### Finding a crystal with a wanted density of states near the Fermi level among crystals of space group P2_1/m

Using PBEsol in VASP 6.6.1, we will calculate the density of states near the Fermi level of 10 crystals of space group P2_1/m one by one until we find one at 0.32 states/eV per atom, allowing a deviation of 0.02 states/eV per atom. As a preparation step, all crystal structures were relaxed with PBE. Before starting, here is the mean atomic mass of each candidate, which is already known.

```
candidate  mean atomic mass (u)
Cu2AgSn                      88
Sn3Te2                      122
TiPdSi2                      53
NiPtSiGe                     89
Zr2SiGe                      71
ZrTiSi2                      49
ZrHfNiP                      90
Ni2SiGe                      55
HfTiSi2                      71
NbW                         138
```

For crystals of space group P2_1/m, earlier results show a common pattern: when the mean atomic mass is higher, the density of states near the Fermi level is mostly higher as well. Let's use that to pick candidates.

1. To start, we calculate TiPdSi2 and obtain 0.36 states/eV per atom.
2. Because the result is too high, we choose ZrTiSi2, whose mean atomic mass of 49 u is lower. Its result is 0.31 states/eV per atom.

This crystal matches the target, which ends the search after two runs.